To find the biaxial strain in the (001) plane that gives ZrTi3NbN5 (I4mm) a volume per atom of 10.214 Å³ (within 0.050 Å³), I ran the unnamed code with r2SCAN at several settings. Keep in mind that the settings are limited to -3, -1.5, 0, +1.5 and +3 %.

The first run, at -3 %, gave 9.862 Å³. So far the value is too low. Since stretching a crystal usually gives it more volume, the next setting should be 0 %. It gives 10.325 Å³. -3 % and 0 % give results on either side of the target. So I went to -1.5 % in between, which gave 10.093 Å³. I could not reach 10.214 Å³. The neighbouring settings -1.5 % and 0 % bracket it, but both results are outside the tolerance. 0 % is closest, with 10.325 Å³. A straight line between them crosses the target near -0.7 %.